## Screening films with (110) faces by electron affinity

Target: electron affinity of 4.2 eV ± 0.1 eV among 8 films with (110) faces. Candidates are calculated one by one with rev-vdW-DF2 in VASP. Geometry relaxation was done separately, with PBEsol.

From earlier calculations, the band gap of each candidate is known:

| candidate | crystal structure | film | band gap (eV) |
|---|---|---|---|
| ZnSnP2(110) | I-42d | 8.0 Å | 0.6 |
| Si(110) | diamond | 3.8 Å, H-capped | 2.2 |
| GaP(110) | – | 10 Å, P at the surface | 0.9 |
| KH(110) | rock salt | 15.9 Å | 2.2 |
| GaAs(110) | zinc blende | 12.1 Å | 0.9 |
| Pb2TeS(110) | P4/mmm | 6.3 Å | 0.9 |
| YAl2N3(110) | Cmc2_1 | 10.0 Å | 1.8 |
| ZnSe(110) | zinc blende | 13.9 Å | 1.6 |

For films with (110) faces, earlier results link band gap and electron affinity: where the band gap is larger, the electron affinity is mostly smaller. This sets the order of the search.

The search starts at KH(110), which gives an electron affinity of 1.3 eV.

Below target. Next is ZnSnP2(110), with a smaller band gap of 0.6 eV: 4.7 eV.

The result is too high. Moving to a larger band gap, GaP(110) at 0.9 eV gives 4.6 eV.

To bring the value down, ZnSe(110) is chosen for its larger band gap (1.6 eV). Result: 4.2 eV.

This crystal is the one that was looked for, and the search ends.